Here the goal is an ionisation energy of 4.75 eV, to within 0.07 eV, among 12 films that contain gallium. I did the calculations one by one with PBEsol in VASP 6.6.1. The table below lists the mean nearest-neighbour distance of every candidate, as known from earlier calculations.

| candidate | crystal structure | film | mean nearest-neighbour distance (Å) |
|---|---|---|---|
| GaN(110) | zinc blende | 9.5 Å | 1.903 |
| AlGaO3(11-20) | R3m | 7.7 Å | 1.837 |
| Ga2SbP(11-20) | P3m1 | 8.1 Å | 2.404 |
| Ga2AsP(11-20) | R3m | 5.9 Å | 2.366 |
| AlGa2InO6(100) | – | 12 Å, In at the surface | 1.866 |
| AlGa3As2P2(11-20) | R3m | 5.9 Å | 2.378 |
| CsGaSe3(010) | P2_1/c | 19.2 Å | 2.629 |
| GaIn2P3(100) | I-4m2 | 6.1 Å | 2.449 |
| AlGa2SbAs2(100) | Imm2 | 8.3 Å | 2.481 |
| GaIn3N4(10-10) | – | 12 Å, Ga at the surface | 2.036 |
| AlGaS3(100) | C2/m | 22.7 Å | 2.286 |
| AlGaInP3(010) | Cm | 3.9 Å | 2.327 |

For films that contain gallium, earlier results show that those with a larger mean nearest-neighbour distance mostly have a lower ionisation energy, so I used that to guide the choice. The first candidate is AlGa3As2P2(11-20), and its ionisation energy comes out as 5.29 eV. Since the value is too high, the next choice is CsGaSe3(010), whose mean nearest-neighbour distance is larger at 2.629 Å. The result is 4.31 eV. A straight line through the last two results puts the target at a mean nearest-neighbour distance of about 2.516 Å. Of the candidates left, AlGa2SbAs2(100) comes nearest with 2.481 Å, and it gives 4.77 eV. That matches 4.75 eV, so this is the crystal I was after, found in three runs.